Search over biaxial strain in the (010) plane for a wanted volume per atom of Fe3Co2Ni2 (Cm)

At which biaxial strain in the (010) plane does the volume per atom of Fe3Co2Ni2 (Cm) come to 10.852 Å³, within 0.030 Å³? Calculations with PBEsol, run in the unnamed code, are used to settle this. Runs are possible only at the following settings: 0, +1.5, +3 and +4.5 %.

The initial run is made at +4.5 % and returns 11.455 Å³.

It is known that stretching a crystal usually gives it more volume. With the value so far too high, the workflow continues on the side this indicates and calculates +1.5 %, which yields 11.072 Å³.

From the last two points, a linear estimate places the target at roughly -0.2 %. The run at 0 %, the closest setting on offer, returns 10.866 Å³.

The result is within the tolerance, so the workflow accepts it and stops the search.